The aim is to find the biaxial strain in the (010) plane at which GaIn3Sb2As2 (Cm) has a density of 5.672 g/cm³, to within 0.010 g/cm³. The runs use r2SCAN in GPAW 26.7.0. The settings available for the runs are -1.2, 0, +1.2 and +2.4 %, and no others.

The search opens with a run at 0 %, which gives 5.582 g/cm³. Because stretching a crystal usually lowers its density and the current value is too low, the next setting to try is -1.2 %. This yields 5.667 g/cm³. That is within the tolerance, and the search ends after two runs.